The aim here is to find which of 11 crystals that contain vanadium has a volume per atom of 11.382 Å³ within 0.200 Å³, calculating the volume per atom with r2SCAN+D3(BJ)-ATM in the unnamed plane-wave code for one candidate at a time. The candidates are listed below together with their mean atomic mass, known in advance.

| candidate | mean atomic mass (u) |
|---|---|
| Mg4VO5 (I4/m) | 22.8 |
| YV2InO8 (I-4) | 36.1 |
| VO2 (P2_1/c) | 27.6 |
| BiVO4 (I4_1/amd) | 54.0 |
| VWS4 (C2/m) | 60.5 |
| LuYV2O8 (I-4) | 41.1 |
| VO2 (rutile) | 27.6 |
| YV2GaO8 (I-4) | 32.4 |
| VB2 (P6/mmm) | 24.2 |
| YV2AlO8 (I-4) | 28.8 |
| VGe2 (P6_222) | 65.4 |

For crystals that contain vanadium, previous results indicate that the volume per atom is mostly larger when the mean atomic mass is higher, and the search made use of this.

For YV2GaO8, the first candidate, the calculated volume per atom is 10.702 Å³.

As the result falls short of the target, YV2InO8, with a higher mean atomic mass of 36.1 u, is calculated next and gives 11.294 Å³.

The value is close enough to 11.382 Å³ to identify this crystal as the one sought, after two runs.